## A search over the pressure for a chosen minimum direct gap of CO2 (Pnma)

This search aims to find the pressure at which CO2 (Pnma) attains a minimum direct gap of 8.624 eV, to within 0.009 eV, using HSE06+D3 calculations in VASP 6.6.1. Only the settings 0, 0.5, 1, 1.5 and 2 GPa were available for the calculations, and any answer must be drawn from them.

A first calculation at 1 GPa gives 8.549 eV.

This is too low, and a single run does not show which way to go, so a second run is made at 0 GPa. It gives 8.437 eV.

Following a linear estimate of about 1.67 GPa from the last two runs, we take the closest available setting, 1.5 GPa, which gives 8.589 eV.

From the last two runs, a linear estimate puts the target at roughly 1.85 GPa. At 2 GPa, the closest setting available, the result is 8.625 eV.

This meets the target of 8.624 eV within the tolerance, and the search stops.